We have 14 films with (010) faces. We want one whose electron affinity is 1.5 eV, give or take 0.1 eV. Candidates are calculated one by one with PBEsol in the unnamed plane-wave code. Each candidate's band gap is already known from earlier work. Here they are.

| candidate | crystal structure | film | band gap (eV) |
|---|---|---|---|
| Ag2SiSe3(010) | Cmc2_1 | 10.8 Å | 0.956 |
| InAgS2(010) | Pna2_1 | 12.3 Å | 1.004 |
| ZnGaAgSe3(010) | Cm | 4.0 Å | 1.825 |
| GaAlP2(010) | Pmc2_1 | 20.0 Å | 1.518 |
| Pb7Se2S5(010) | C2/m | 8.5 Å | 0.507 |
| CdPbAsP(010) | Cc | 4.3 Å | 0.805 |
| Ba2ZnAsN(010) | P2_1/m | 4.1 Å | 0.880 |
| NaLi2Sc3N3Cl3(010) | Cm | 10.0 Å | 2.461 |
| CdSiN2(010) | Pna2_1 | 16.7 Å | 1.548 |
| CsCN(010) | Amm2 | 11.5 Å | 4.254 |
| Ba2SrS3(010) | Immm | 9.3 Å | 2.113 |
| SrS3(010) | Aea2 | 12.1 Å | 1.167 |
| Cd4PbS5(010) | C2/m | 3.9 Å | 1.794 |
| AlGaInP3(010) | Imm2 | 5.9 Å | 0.337 |

For films with (010) faces, earlier results link band gap and electron affinity. Where the band gap is larger, the electron affinity is mostly smaller. That steers the search.

First up is GaAlP2(010), with a result of 3.9 eV. Too high. The next candidate should have a larger band gap. We take CsCN(010) (4.254 eV), which gives 1.5 eV. This crystal meets the target of 1.5 eV. The search is complete.